# Determining the number of layers that yields a target electron affinity in ZnCd3Se4 (I-42m)

The question considered here is which number of layers brings the electron affinity of ZnCd3Se4 (I-42m) to 4.2 eV, to within 0.1 eV. It is answered by calculations in GPAW with HSE06@PBE. Prior to these calculations, the crystal structures were relaxed with PBE+D3(BJ). Runs were possible at 1, 2, 3 and 5 layers only, and the discussion below is confined to these settings.

The first calculation, at 3 layers, gives 4.4 eV.

This value is above the target, and a single run does not reveal in which direction the setting should change. A second calculation is therefore made at 1 layer, giving 3.8 eV.

Since the results at 1 layer and 3 layers bracket the target, an intermediate setting, 2 layers, is chosen next. The result is 4.2 eV.

The result agrees with the target of 4.2 eV to within the tolerance, so no further runs are required.